Goal: find which of 11 point defects in crystals that contain indium has a maximum gap near the Fermi level of 0.987 eV, within 0.040 eV. Candidates are calculated one at a time with PBEsol in VASP.

Known distance to the site's neighbours of the candidates, from earlier calculations:

```
candidate    crystal structure                      defect  mean distance to neighbours (Å)
Al3GaIn2Sb6                 Cm                    5.56% Te                           2.8479
In3AsP2                  I-4m2   S-doped, cell of 30 atoms                           2.6291
Sc3In2N5                  C2/m  Zn-doped, cell of 30 atoms                           2.2932
Sc2Al3InN6                P31m  Ge-doped, cell of 36 atoms                           2.4099
Sc4InN5                   R-3m                    6.67% Si                           2.4805
InAlN2                    P3m1  Cd-doped, cell of 36 atoms                           2.2516
AlIn2Sb3                    Cm                    12.5% Ti                           2.7100
Y3Sc2InN6                 Pmm2                     16.7% O                           2.3615
Ga3InP4                    R3m  As-doped, cell of 32 atoms                           2.5007
GaInP2                     R3m  Cd-doped, cell of 32 atoms                           2.4886
AlIn3O6                     R3  Ge-doped, cell of 40 atoms                           1.9918
```

In earlier results for point defects in crystals that contain indium, the maximum gap near the Fermi level is mostly smaller where the distance to the site's neighbours is larger. This is used to pick candidates.

We start with Y3Sc2InN6 with 16.7% O. Its maximum gap near the Fermi level comes out as 0.561 eV.

Below target. The next candidate, Cd-doped InAlN2, has a smaller distance to the site's neighbours of 2.2516 Å and gives 0.960 eV.

With the target, 0.987 eV, met, this is the crystal sought. The search ends after two runs.